The goal is a density of 2.832 g/cm³ for SiGeO4 (Ima2), give or take 0.040 g/cm³. The question is what pressure gets there. We use PBE calculations in Quantum ESPRESSO 7.5 to find out. Runs were possible at a fixed set of settings only. These were 0, 1.5, 3 and 6 GPa.

The first run is at 1.5 GPa. It gives 2.710 g/cm³.

The current value is too low. Here the physics helps, since pressure raises the density. The next setting is therefore 3 GPa. It gives 2.826 g/cm³.

That meets the target of 2.832 g/cm³, so the search is over.